### Finding the biaxial strain in the (0001) plane at which LiNbO2 (P6_3/mmc) reaches a target minimum direct gap

Here is how I found the biaxial strain in the (0001) plane at which LiNbO2 (P6_3/mmc) has a minimum direct gap of 1.571 eV, to within 0.007 eV. All runs were done with PBE in FLEUR. Bear in mind that the calculations can be set up at -1, -0.5, 0, +0.5 and +1 % and at no other settings.

To begin with I tried 0 %, which gave 1.635 eV. This was above the target, but with only one run I could not tell which direction to take, so I tried -1 % next and got 1.705 eV. The last two runs, joined by a straight line, point to about +0.91 %. I ran the nearest setting available, +1 %, which came out at 1.572 eV. Since this lies within the tolerance, the search was complete after three runs.